## Search over pressure for a wanted maximum zone-centre phonon frequency without LO shift of NiPtSi (half-Heusler)

Calculations with PET-OMat-S in UPET were used to find the pressure at which NiPtSi (half-Heusler) has a maximum zone-centre phonon frequency without LO shift of 278 cm⁻¹, within 3 cm⁻¹. No runs can be made at settings other than 0, 5, 10, 15 and 20 GPa.

The first run, at 0 GPa, gave 263 cm⁻¹. Since the first run already used an extreme setting and its value came out too low, the search could only continue in one direction. The next run was made at 5 GPa, which gave 277 cm⁻¹. This agrees with the target of 278 cm⁻¹ within the tolerance. In total, two runs were made.